The search covers 12 crystals that contain yttrium and looks for an effective electron mass of 0.21 mₑ within 0.03 mₑ. Each candidate is calculated in turn with PBEsol in VASP.

The following minimum direct gaps come from earlier calculations on the candidates.

```
candidate    structure  minimum direct gap (eV)
LaYIn2O6          P3m1                    1.623
Y3InN4          I4/mmm                    0.809
Y2AlIn2N5         R-3m                    1.619
La2YScO6        P4/mmm                    1.833
NaYGe2O6        P4/mmm                    2.071
YHf2TaO8           I-4                    3.937
YScAl2N4          Pmmm                    0.638
YGaCu2O4         P-3m1                    0.992
Y6AlGaN8          P3m1                    1.099
YIn2N3            Immm                    0.626
LuY3Si6N8O6         Cm                    3.310
YTlBr4            Cmmm                    2.752
```

Among crystals that contain yttrium, earlier results show that a larger minimum direct gap mostly goes with a larger effective electron mass. This guides the choice of candidates.

The search starts with YHf2TaO8, whose effective electron mass comes out as 1.87 mₑ. Since the value is too high, the next candidate is YIn2N3, whose minimum direct gap is smaller (0.626 eV). Result: 0.09 mₑ. From a straight line through the last two runs, the target lies near a minimum direct gap of 0.849 eV. Y3InN4 (0.809 eV) is nearest among the rest and gives 0.27 mₑ. This is too high, so the next candidate has a smaller minimum direct gap: YScAl2N4, with 0.638 eV. It gives 0.21 mₑ. This is the crystal being looked for. The search ends after four runs.